At what biaxial strain in the (0001) plane does the in-plane stress of LaCuO2 (R-3m) reach 1.35 GPa, to within 0.20 GPa? We answer this with calculations using MACE-MPA-0 in MACE 0.3.16. Calculations are possible at -1.5, -0.75, +0.75 and +1.5 %, but not at any setting in between.

At −0.75 %, the first calculation gives −1.28 GPa. Our value is too low. It is known that more stretching needs more tensile stress, so the search continues with +0.75 %. This gives 1.23 GPa. This is within the tolerance, so the search stops here.